This search looks for the biaxial strain in its plane at which the mean nearest-neighbour distance of Ti4Te3SeS4 (single layer) comes to 2.4978 Å, within 0.0010 Å. Each run uses LDA in VASP 6.6.1. Only the values 0, +1.2, +2.4 and +4.8 % can be sampled in the calculations.

A first run at 0 % yields 2.4732 Å.

The value so far is too low. We know that stretching a crystal usually moves its atoms apart. The next run therefore used +1.2 %. It gave 2.4778 Å.

The step went the right way. Going further, to +2.4 %, gives 2.4811 Å.

Not far enough yet. Continuing in the same direction, the run at +4.8 % gives 2.4975 Å.

This value is close enough to the target. The search is complete after four runs.